At what biaxial strain in the (10-10) plane does the mean nearest-neighbour distance of Si9Ge5 (R3m) come to 2.378 Å, within 0.001 Å? I answered this with PBEsol calculations in the unnamed plane-wave code. For this part of the report, the only settings that could be modelled were -1, -0.5, 0, +0.5 and +1 %.

At -1 %, the first calculation gives 2.358 Å. It is known that stretching a crystal usually moves its atoms apart. As the result up to this point was too low, this pointed towards -0.5 %, which gave 2.365 Å. A straight line through the last two runs reaches the target at about +0.43 %. The nearest available setting is +0.5 %, which gives 2.378 Å. As this falls within the tolerance, no further runs were needed.

A summary of each run, in the sequence in which they were made, is given in the table below.

```
strain (%)  mean nearest-neighbour distance (Å)
-1                                        2.358
-0.5                                      2.365
0.5                                       2.378
```